Let me now determine at which biaxial strain in the (100) plane the density of ZrTiSi2 (P2_1/m) equals 4.88 g/cm³ to within 0.01 g/cm³. I calculate it with SevenNet-0, running SevenNet. I can only run the calculation at 0, +1, +2 and +3 %, so I will restrict the search to these settings.

At 0 % I obtain 4.93 g/cm³. Since the value is too high and stretching a crystal usually lowers its density, I shift to +1 %. The result there is 4.87 g/cm³. This is close enough to the target of 4.88 g/cm³, and the search ends after two runs. An interpolation between the runs puts the exact value of 4.88 g/cm³ at about +0.83 %.